The degree of spin polarisation near the Fermi level of crystals that contain iron: finding a match to a target

Which of 8 crystals that contain iron has a degree of spin polarisation near the Fermi level of 36.80 %, within 1.00 %? The degree of spin polarisation near the Fermi level is calculated with r2SCAN in the unnamed plane-wave code, one candidate at a time.

The mean nearest-neighbour distance of the candidates, taken from earlier calculations, is listed below.

| candidate | structure | mean nearest-neighbour distance (Å) |
|---|---|---|
| Ta4Fe2IrOs | R-3m | 2.702 |
| Fe7Ni | Fm-3m | 2.563 |
| Fe2Co3Ni2Pt | Pmmm | 2.486 |
| ThFe2 | cubic Laves | 2.796 |
| FeSn | P6/mmm | 2.678 |
| GaFe2Pt | F-43m | 2.581 |
| FePd | P4/mmm | 2.675 |
| ThFe2 | I4/mmm | 2.645 |

Earlier results for crystals that contain iron show that those with a larger mean nearest-neighbour distance mostly have lower values of degree of spin polarisation near the Fermi level. This guides the choice.

First comes FePd, which gives 59.08 %. This is more than the target, which points toward a larger mean nearest-neighbour distance. ThFe2 (cubic Laves), with 2.796 Å, gives 28.05 %. The value is too low, so Ta4Fe2IrOs is tried next for its smaller mean nearest-neighbour distance of 2.702 Å. It gives 37.42 %. The search therefore ends here with the crystal sought.